# Finding the biaxial strain in the (0001) plane that gives BaAlSi (P-6m2) a wanted volume per atom

Here we search for the biaxial strain in the (0001) plane that gives BaAlSi (P-6m2) a volume per atom of 26.771 Å³, within 0.030 Å³, using AM05 in VASP 6.6.1. The choice is limited to -1.5, -1, -0.5 and 0 %, the only settings at which runs can be made.

A first run at -1.5 % gives 26.395 Å³. The value is too low. Since stretching a crystal usually gives it more volume, the next setting to try is -0.5 %, which gives 26.779 Å³. This meets the target within the tolerance, and the search ends.